We sought to identify which of 11 crystals of space group I-42d has a longitudinal speed of sound of 4.842 km/s, to within 0.100 km/s, by calculating the longitudinal speed of sound of one candidate at a time with r2SCAN in the unnamed code. The following table gives the known mean atomic mass of each candidate.

\begin{tabular}{lr}
\hline
candidate & mean atomic mass (u) \\
\hline
InAlSb2 & 96.3 \\
CdSnAs2 & 95.2 \\
InCuTe2 & 108.4 \\
AlInAs2 & 72.9 \\
ZnSiAs2 & 60.8 \\
SiO2 & 20.0 \\
ZnSiP2 & 38.9 \\
ZnSnP2 & 61.5 \\
SnO2 & 50.2 \\
MgSiN2 & 20.1 \\
CuInS2 & 60.6 \\
\hline
\end{tabular}

Earlier data for crystals of space group I-42d suggest that the mean atomic mass and the longitudinal speed of sound vary in opposite directions: where the mean atomic mass is higher, the longitudinal speed of sound is mostly lower. The choice of candidates followed this pattern. For the first candidate, SiO2, the calculation gave 5.495 km/s. Since the value was too high, MgSiN2 was calculated next, its mean atomic mass of 20.1 u being higher. The result was 10.227 km/s. The result for MgSiN2 moved away from the target, contrary to the rule of thumb, which indicates that the mean atomic mass is not the only factor. The search was nevertheless continued. To lower the value, a candidate with a higher mean atomic mass was selected. InAlSb2, with 96.3 u, gave 4.156 km/s. A straight line through the last two results places the target at a mean atomic mass of about 87.7 u. Of the remaining candidates, CdSnAs2 (95.2 u) comes closest, and it gave 4.001 km/s. Against expectation, CdSnAs2 took the value further from the target. The mean atomic mass therefore does not determine the outcome on its own, and the search proceeded. With the result below the target, the search moved to AlInAs2, whose mean atomic mass is lower at 72.9 u, and obtained 4.919 km/s. As the value lies within the tolerance, this is the crystal sought, found after five runs.